### Finding the biaxial strain in the (0001) plane for a target volume per atom in VMoN2 (P-6m2)

The task is to find the biaxial strain in the (0001) plane that gives VMoN2 (P-6m2) a volume per atom of 9.04 Å³. The result may differ from the target by 0.01 Å³. Each run uses PET-OMAD-S in UPET. The only settings that can be computed are -1.5, -1, -0.5 and 0 %.

The first setting tried is -1.5 %. The calculation gives 8.91 Å³.

The last value was too low. It is known that stretching a crystal usually gives it more volume. We therefore try -1 %. With this setting the result is 8.98 Å³.

A straight line through the two latest runs suggests about -0.57 %. The run is made at -0.5 %, the closest available setting. It gives 9.04 Å³.

The result falls inside the tolerance. The search is complete.